### Selecting one of the crystals of three elements by its minimum direct gap

Which of 10 crystals of three elements has a minimum direct gap of 1.3 eV, within 0.2 eV? The minimum direct gap is calculated for one candidate at a time with HSE06@PBE in GPAW. All structures were taken from an earlier relaxation with PBEsol.

The candidates and their known mean atomic masses:

```
candidate  structure  mean atomic mass (u)
K2PtI6        P4/mnc                114.96
BaSrO2         P-6m2                 64.24
Si3GeO8           P3                 23.74
MoTe3O12       Im-3m                 41.92
KLiO2       P6_3/mmc                 19.51
ZnPbS2        P6_3mc                 84.17
Rb2PbCl6       Fm-3m                 65.65
CsClO3        P2_1/m                 43.27
CaBe2As2       P-3m1                 41.59
BaZnO2        P3_121                 58.68
```

Earlier results for crystals of three elements show that those with a higher mean atomic mass mostly have a smaller minimum direct gap. This guides the choice.

The first candidate is MoTe3O12, with a minimum direct gap of 2.0 eV. To bring the value down, the next choice has a higher mean atomic mass: BaZnO2, with 58.68 u, giving 4.1 eV. Contrary to what its mean atomic mass suggests, the value for BaZnO2 moved away from the target. Factors other than the mean atomic mass matter, and the search goes on. To bring the value down, the next choice has a higher mean atomic mass: ZnPbS2, with 84.17 u, giving 1.6 eV. The value is too high. Moving to a higher mean atomic mass, we take K2PtI6, whose mean atomic mass is 114.96 u, and obtain 1.4 eV. That matches the target of 1.3 eV, and the search among the crystals stops here.